At which strain along [100] under uniaxial stress does the uniaxial stress of TaNb3Se8 (P2/m) come to -0.5 GPa, within 0.1 GPa? This is determined below with r2SCAN in the unnamed plane-wave code. The settings considered here are restricted to -1.5, -0.75, +0.75 and +1.5 %.

At +1.5 %, a value of 0.9 GPa is obtained. It is known that more stretching needs more tensile stress. With the current value too high, the calculation was therefore repeated at +0.75 %, which yielded 0.5 GPa. The previous step fell short in the right direction. The next run is therefore made at -0.75 %, giving -0.5 GPa. This lies within the tolerance, and the search was concluded after three runs.